The task: among 10 crystals that contain gallium, find one with a static permittivity of 21.4, within 0.5. Each candidate is calculated in turn with r2SCAN in the unnamed code. Below is the band gap of each candidate, taken from earlier calculations.

\begin{tabular}{lrr}
\hline
candidate & structure & band gap (eV) \\
\hline
Al5GaP6 & Pmm2 & 1.897 \\
LiGaSe2 & I-42d & 2.703 \\
Cs2LiGaF6 & P-3m1 & 7.473 \\
Ga2Te5 & I4/m & 1.301 \\
GaHO2 & Pmn2\_1 & 4.087 \\
GaI3O9 & P6\_3 & 3.963 \\
GaAlP2 & P-4m2 & 1.884 \\
Sc2GaN3 & Cmc2\_1 & 1.417 \\
Cs2LiGaH4F2 & C2/m & 2.981 \\
GaN & NiAs type & 1.906 \\
\hline
\end{tabular}

The choice is guided by earlier results. In crystals that contain gallium, a larger band gap mostly comes with a lower static permittivity.

Candidate one is Cs2LiGaF6. Its calculated static permittivity is 7.6. Too low. We move to a smaller band gap and pick GaHO2 (4.087 eV). The result is 11.9. That is too low. So a crystal with a smaller band gap comes next: LiGaSe2, whose band gap is 2.703 eV. It gives 8.0. This goes against the rule of thumb. LiGaSe2 moved the result away from the target. Other factors matter besides band gap. The search continues. Since the result is below the target, the next candidate was Ga2Te5, with a smaller band gap of 1.301 eV. This gave 21.6. That is close enough to 21.4. The search ends after four runs.